Among 14 crystals of space group P-42_1m that contain oxygen, one with a Young's modulus of 121.9 GPa within 10.0 GPa is sought. Candidates are calculated one after another using MACE-MPA-0 in MACE 0.3.16.

Each candidate's mean nearest-neighbour distance has been determined in earlier calculations. The values are as follows.

```
candidate  mean nearest-neighbour distance (Å)
VSnO4                                    1.963
TiSiO4                                   1.817
TiTaO4                                   1.991
MgAs2O6                                  1.813
TiRuO4                                   1.969
IrRuO4                                   1.977
SiGeO4                                   1.800
ZrSiO4                                   1.851
Y2Si3N4O3                                1.806
MgBi2O6                                  2.116
HfVO4                                    1.960
TiVO4                                    1.951
RuPbO4                                   2.013
MgSb2O6                                  1.960
```

Earlier results for crystals of space group P-42_1m that contain oxygen show that those with a larger mean nearest-neighbour distance mostly have a lower Young's modulus. This trend guides the choice of candidates.

For the first candidate, TiTaO4, the calculation gives 203.7 GPa.

A result above the target calls for a crystal with a larger mean nearest-neighbour distance. The next candidate, MgBi2O6 (2.116 Å), gives 118.7 GPa.

This crystal is therefore the one sought, and the search ends.